**Targeting a specified formation energy in LuPtSn (P-62m) through control of share of Sn replaced by In**

This search seeks the share of Sn replaced by In for which LuPtSn (P-62m) has a formation energy of -0.9506 eV/atom, with a tolerance of 0.0040 eV/atom. Each run is a PBE calculation performed in VASP. Calculations are available only at the following settings: 0, 33.3, 66.7 and 100 %.

A first calculation is made at 66.7 % and returns -0.9820 eV/atom. This is below the target, and a single run does not show in which direction to move. A second run is therefore made at 100 %, giving -0.9491 eV/atom. The result lies within the tolerance, so the search is concluded.